Runs with vdW-DF-cx in SIESTA are used to determine the share of Rb replaced by Cs at which RbCl (CsCl type) has a mean nearest-neighbour distance of 3.38 Å, within 0.01 Å. Runs can be carried out at 0, 25, 50, 75 and 100 %, and nowhere in between.

Starting at 75 %, the result is 3.46 Å.

The result exceeds the target, and a second point is needed to see which way to go. At 25 % the value is 3.39 Å.

The result is within the tolerance, and no further runs are needed.